We search 12 point defects in crystals that contain silicon for a substitution energy of -2.280 eV. The tolerance is 0.100 eV. Candidates are calculated one after the other with MACE-MPA-0 in MACE. The change in volume per atom of the candidates, from earlier calculations, is listed below.

| candidate | crystal structure | defect | change in volume (%) |
|---|---|---|---|
| Si7Ge5 | Cm | Al-doped, cell of 24 atoms | 0.835 |
| Si5Ge3C2 | R3m | In-doped, cell of 30 atoms | 2.238 |
| NbWSi4 | C2/m | Ta-doped, cell of 36 atoms | -0.010 |
| CuSi2P3 | P3m1 | Ge-doped, cell of 24 atoms | 1.369 |
| TiSiC2 | P3m1 | As-doped, cell of 48 atoms | 2.042 |
| TaSiC2 | P6_3mc | As-doped, cell of 32 atoms | 3.591 |
| Si3GeO8 | P-4 | Al-doped, cell of 24 atoms | 4.420 |
| HfSiO4 | I4_1/amd | Bi-doped, cell of 36 atoms | 2.825 |
| SiPbC2 | P-4m2 | In-doped, cell of 32 atoms | 2.317 |
| Si5SnC6 | Cm | Al-doped, cell of 48 atoms | -1.241 |
| Si2Ge3Sn5 | R3m | Al-doped, cell of 30 atoms | -1.257 |
| CoNiSi2 | Pmc2_1 | As-doped, cell of 32 atoms | 0.875 |

The choice follows a trend from earlier results for point defects in crystals that contain silicon: where the change in volume per atom is larger, the substitution energy is mostly higher. A first calculation, for In-doped Si5Ge3C2, gives -0.370 eV. Too high, so a crystal with a smaller change in volume per atom is tried: As-doped CoNiSi2, at 0.875 %, which gives 0.629 eV. For As-doped CoNiSi2, the value went the wrong way. The change in volume per atom alone does not decide the result. We continue. Since the value is too high, we try Al-doped Si5SnC6. Its change in volume per atom of -1.241 % is smaller. The result is -2.341 eV. The tolerance is met. The search is complete after three runs.